This section locates the share of Cs replaced by K at which the calculated transverse speed of sound of CsF (rock salt) equals 1.54 km/s, within 0.05 km/s. All runs use PET-OMAD-S in UPET. Calculations are available only at 0, 25, 75 and 100 %.

At 25 %, the initial calculation yields 1.65 km/s. The value is too high. To learn which way to move, a second run at 75 % is made, giving 2.11 km/s. Since the value moved away from the target, the search turns to 0 %, which returns 1.52 km/s. No further adjustment is required, as this result meets the tolerance.